Goal: among 13 crystals that contain sulfur, find one whose band gap is 2.822 eV, allowing 0.100 eV either way. We run HSE06@PBE in GPAW 26.7.0 for one candidate at a time. The crystal structures had been relaxed with PBE before these calculations. Here are the candidates with their known mean atomic mass:

| candidate | structure | mean atomic mass (u) |
|---|---|---|
| Cd6Se5S | P3m1 | 92 |
| Lu4S3O3 | Cm | 84 |
| MgBe2Pb2S5 | C2/m | 62 |
| Cd8Te3SeS4 | P3m1 | 93 |
| MgCdS2 | R3m | 50 |
| CaSnS3 | R3m | 51 |
| InS | I4/mcm | 73 |
| MgS | P6_3mc | 28 |
| Zn3HgS4 | P3m1 | 66 |
| Pb2SeS | Imma | 131 |
| LiHS | Pmc2_1 | 13 |
| Zn3TeSeS | P3m1 | 72 |
| ZrZnTl2S4 | C2/m | 87 |

In earlier results for crystals that contain sulfur, the crystals with a smaller band gap were mostly the ones with a higher mean atomic mass, so we use the mean atomic mass to guide the search. Our first calculation is for MgS. The result is 4.377 eV. Too high, so the next candidate should have a higher mean atomic mass. We take MgBe2Pb2S5 (62 u) and get 0.928 eV. A linear estimate from the last two results points to a mean atomic mass of roughly 43 u. The closest remaining candidate is MgCdS2, at 50 u, which gives 2.764 eV. This crystal meets the target of 2.822 eV within the tolerance, and the search ends.